## Mean nearest-neighbour distance of In2AsP (Pmn2_1) as a function of share of In replaced by Al

For In2AsP (Pmn2_1), the share of In replaced by Al is varied until the mean nearest-neighbour distance lies within 0.0100 Å of 2.5136 Å. The mean nearest-neighbour distance at each setting is calculated with PBE in GPAW. Runs are available only at 0, 25, 50, 75 and 100 %.

A first calculation at 0 % yields 2.5993 Å. A run at one limit of the range gave a value that is too high. The search can only move inward from there. Next comes 50 %, with a result of 2.4690 Å. From the last two runs, a straight line places the target at roughly 33 %, so the nearest available setting, 25 %, is run next and gives 2.5134 Å. The search is complete after three runs, since this value is within the tolerance.

All runs are collected in the following table, in the order of calculation.

| share replaced (%) | mean nearest-neighbour distance (Å) |
|---|---|
| 0 | 2.5993 |
| 50 | 2.4690 |
| 25 | 2.5134 |